To establish the pressure that gives W3MoO12 (Cm) a lattice parameter a of 10.686 Å (tolerance 0.009 Å), a series of PBEsol calculations was performed with VASP. Runs are available at 0, 2.5, 5 and 10 GPa and at no other settings.

The first run was performed at 5 GPa and gave 10.640 Å. The next setting, 0 GPa, was selected on physical grounds: the value so far was too low, and pressure usually shortens the lattice parameters. This run gave 10.727 Å. A straight line through the last two points reaches the target at about 2.4 GPa. The nearest available setting is 2.5 GPa, which gave 10.681 Å. The result is within the tolerance, and no further runs were needed. In total the search took three runs.

For reference, the runs described above are summarised below in chronological order.

```
pressure (GPa)   a (Å)
5               10.640
0               10.727
2.5             10.681
```